The search looks among 9 crystals of space group I-4m2 for one with an elastic constant C44 of 32.4 GPa, within 4.0 GPa. Each candidate is calculated in turn with PET-OMat-S in UPET.

The following table shows the mean nearest-neighbour distance for each candidate, taken from earlier calculations.

```
candidate,mean nearest-neighbour distance (Å)
Si2SnC3,1.9575
Al2CuAsSe2,2.4440
Al6GaSb7,2.6964
LaMnRuSi2,2.5736
Sc5In2N7,2.1265
AlGa2In2As5,2.5370
Al5In2N7,1.9535
ZrHfO4,2.0746
Mg3Se2S,2.5380
```

Earlier results for crystals of space group I-4m2 suggest a rule. A larger mean nearest-neighbour distance mostly comes with a lower elastic constant C44. Candidates were chosen with this in mind.

1. Si2SnC3 is calculated first. Its elastic constant C44 comes out as 162.2 GPa.
2. This lies above the target. A larger mean nearest-neighbour distance is needed. Al6GaSb7 has 2.6964 Å and gives 36.4 GPa.

This is the crystal that was looked for. No further crystals were checked.